**Selection of a crystal by formation energy from crystals that contain germanium**

The aim is to find, among 15 crystals that contain germanium, one with a formation energy of -2.5176 eV/atom, within 0.1000 eV/atom. Candidates are calculated one after the other with PBEsol in VASP 6.6.1.

Earlier calculations give the volume per atom of each candidate:

```json
[
  {"candidate": "CaGe2Sn (P4/mmm)", "volume per atom (Å³)": 21.59},
  {"candidate": "ZrTiGe2O6 (P4mm)", "volume per atom (Å³)": 13.02},
  {"candidate": "GeSnO4 (Pnc2)", "volume per atom (Å³)": 10.60},
  {"candidate": "Si3GeO8 (Cm)", "volume per atom (Å³)": 9.11},
  {"candidate": "MgGe3O7 (C2)", "volume per atom (Å³)": 11.17},
  {"candidate": "Co2NiPdGe4 (Pm)", "volume per atom (Å³)": 13.57},
  {"candidate": "K2Ag2SiGeO6 (C2)", "volume per atom (Å³)": 14.65},
  {"candidate": "Ge4SeS3 (Cmmm)", "volume per atom (Å³)": 19.64},
  {"candidate": "Si2GeSn (P2_1/m)", "volume per atom (Å³)": 23.96},
  {"candidate": "CoGe2 (Cmce)", "volume per atom (Å³)": 14.01},
  {"candidate": "GeO2 (P4_2/mnm)", "volume per atom (Å³)": 9.43},
  {"candidate": "RbGeI2Br (Cm)", "volume per atom (Å³)": 38.88},
  {"candidate": "V12CdHgGe2 (Fm-3)", "volume per atom (Å³)": 13.79},
  {"candidate": "SiGe3 (Cmcm)", "volume per atom (Å³)": 22.28},
  {"candidate": "Si7Ge2C (R3m)", "volume per atom (Å³)": 18.53}
]
```

Earlier results for crystals that contain germanium show that those with a larger volume per atom mostly have a higher formation energy. This guides the choice of candidates.

1. The first candidate is GeSnO4. Its formation energy comes out as -1.7246 eV/atom.
2. This is too high, so the next candidate has a smaller volume per atom: Si3GeO8, with 9.11 Å³. It gives -2.4762 eV/atom.

The search ends with this crystal.